At which biaxial strain in the (100) plane does MnFe2Ni9 (Cmmm) reach a maximum atomic spin moment of 3.27 μB, within 0.01 μB? We answer this with PBEsol calculations in VASP 6.6.1. The available settings are -1.5, 0, +1.5 and +3 %, and runs are limited to these.

The first run, at 0 %, gives 3.23 μB. This lies below the target. A second run at −1.5 % sets the direction and gives 3.19 μB.

A straight line through the last two runs reaches the target at about +1.5 %. The nearest available setting is +1.5 %, which gives 3.27 μB. That is close enough to the target of 3.27 μB, and the search stops here.